Adjusting the mean nearest-neighbour distance of ZrHfTi2Si8 (Pm) by biaxial strain in the (100) plane

The question for ZrHfTi2Si8 (Pm) is at which biaxial strain in the (100) plane its mean nearest-neighbour distance reaches 2.535 Å, within 0.001 Å. We answer it with PBEsol calculations in VASP. It is worth keeping in mind that the runs are limited to a fixed set of settings, namely -1.6, -0.8, 0, +0.8 and +1.6 %.

The search begins at 0 %, where the value is 2.521 Å.

Our current result is too low. We know from physics that stretching a crystal usually moves its atoms apart. This points to +1.6 % as the next setting, and the calculation gives 2.535 Å. This result is close enough to the target of 2.535 Å, and the search stops after two runs.